Task: find which of 11 crystals of space group Imm2 that contain oxygen has a maximum zone-centre phonon frequency without LO shift of 669.43 cm⁻¹, within 30.00 cm⁻¹. The maximum zone-centre phonon frequency without LO shift is calculated for one candidate at a time with MACE-MPA-0+D3(BJ) in MACE. The mean atomic mass is already known for all candidates and is listed as follows.

```
candidate  mean atomic mass (u)
LiNO2                     13.24
Mg3Zn4O7                  31.89
Si2SnCO8                  26.24
Mg2Zn3O5                  32.47
SrSc2TiO6                 32.14
TiAl2PbO6                 40.50
NaNO2                     17.25
ZrAl2PbO6                 44.84
YScAl2O6                  28.38
Si2SnPbO8                 42.51
KNO2                      21.28
```

Among crystals of space group Imm2 that contain oxygen, a higher mean atomic mass has mostly gone with a lower maximum zone-centre phonon frequency without LO shift in earlier results, and the search uses this to choose the next candidate.

Starting with KNO2, the calculated maximum zone-centre phonon frequency without LO shift is 1301.41 cm⁻¹. The value exceeds the target. Next is Mg2Zn3O5, which has a higher mean atomic mass (32.47 u). Result: 568.89 cm⁻¹. Linear estimate from the last two points: mean atomic mass about 30.93 u. The closest remaining candidate is Mg3Zn4O7, at 31.89 u, which yields 589.21 cm⁻¹. This is too low, so a crystal with a lower mean atomic mass is next: YScAl2O6, with 28.38 u. It gives 763.58 cm⁻¹. Search closed without a match. From the results so far and the rule guiding the search, the wanted crystal should have a mean atomic mass between 28.38 u and 31.89 u, yet none of the untried candidates falls in that range. The closest result was that of Mg3Zn4O7, at 589.21 cm⁻¹.